For TaPb2BiO6 (P4/mmm), we search for the pressure that brings the mean nearest-neighbour distance to 2.2109 Å, within 0.0020 Å. Each run uses PBE in GPAW 26.7.0. The available runs use 0, 3, 6 and 9 GPa, and nothing lies in between.

The search begins at 6 GPa, which gives 2.2205 Å. So far the value is too high. We know that pressure usually brings the atoms closer together. This points to 9 GPa as the next setting, and it yields 2.2102 Å. This lies within the tolerance, so the search stops after two runs.